This workflow looks for the pressure that brings the density of HfTiSi4 (F222) to 6.25 g/cm³, with a tolerance of 0.02 g/cm³. The calculations use PET-OMat-S in UPET. The set of settings for which runs can be carried out is fixed to 0, 2.5, 5 and 7.5 GPa.

The search starts at 5 GPa, where the result is 6.36 g/cm³. The next setting follows from the fact that pressure raises the density. Since the value so far is too high, the run is made at 0 GPa, and the result is 6.14 g/cm³. A straight line through the last two runs reaches the target at about 2.5 GPa. The nearest available setting is 2.5 GPa, which gives 6.25 g/cm³. The search is complete after three runs, because this value is within the tolerance.